I want to find the biaxial strain in the (001) plane at which YNiBi (half-Heusler) has a mean nearest-neighbour distance of 2.83 Å, within 0.01 Å. For this I use r2SCAN+rVV10 in the unnamed code. I can only run the calculation at -3, -1.5, 0, +1.5 and +3 %, so I will restrict the search to these settings.

To start, I take 0 % and get 2.78 Å.

I have a value that is too low. Because stretching a crystal usually moves its atoms apart, the next setting to try is +3 %, and it yields 2.83 Å. That meets the target: at +3 % the value is 2.83 Å, and it took two runs.